### Finding the pressure that gives Co4Si3Ge (P2_1) a wanted change in volume per atom

We want the change in volume per atom of Co4Si3Ge (P2_1) to be -2.94 %, within 0.20 %, and vary the pressure to get there. The calculations use GFN1-xTB in tblite. The available settings are 2.5, 5, 7.5 and 10 GPa. Runs at other values are not possible.

Run 1 is at 2.5 GPa. It gives -1.27 %.

Next run: 7.5 GPa, which gives -3.52 %. It was chosen because the first run used a setting at one end of the range and gave too high a value, so all remaining candidates lie on one side.

The target lies between the results at 2.5 GPa and 7.5 GPa, so the next run is at 5 GPa, between them. It gives -2.43 %.

Settings 5 GPa and 7.5 GPa are neighbours, and their results bracket -2.94 %. Neither is close enough. The nearest result comes from 5 GPa (-2.43 %). Linear interpolation puts the target near 6.2 GPa.